# Finding the biaxial strain in the (001) plane at which AlGa2P3 (I-4m2) reaches a given minimum direct gap

The task is to find the biaxial strain in the (001) plane for which the minimum direct gap of AlGa2P3 (I-4m2) equals 1.73 eV, allowing 0.01 eV. Runs are done with PBEsol in ABINIT. Structures were relaxed beforehand with PBE. Possible settings for the runs: -2.4, -1.6, -0.8 and 0 % only.

At 0 % the result is 1.68 eV. A value below the target at the end of the range leaves only one direction open. The run with -1.6 % comes next and gives 1.78 eV. From a linear estimate the target lies at about -0.80 %. The run at -0.8 %, as near as is available, gives 1.73 eV. That meets the target of 1.73 eV within tolerance. No further runs needed.